Which biaxial strain in the (100) plane puts the strain normal to the plane of Na4CuPdF8 (P-1) at 1.034 %, allowing 0.200 % either way? Runs with r2SCAN in the unnamed code provide the answer. Runs were possible at a fixed set of values, namely -1.6, -0.8, +0.8 and +1.6 %.

A first run at −1.6 % returns 2.020 %.

A known effect guides the next step: a crystal that is stretched in a plane usually gets thinner across it. The value so far is too high. So the search moves to +0.8 %. That run gives −0.816 %.

The last two runs define a straight line. It hits the target at roughly −0.77 %. At −0.8 %, the nearest setting, the value is 1.023 %.

That counts as a match for 1.034 %. The search stops after three runs.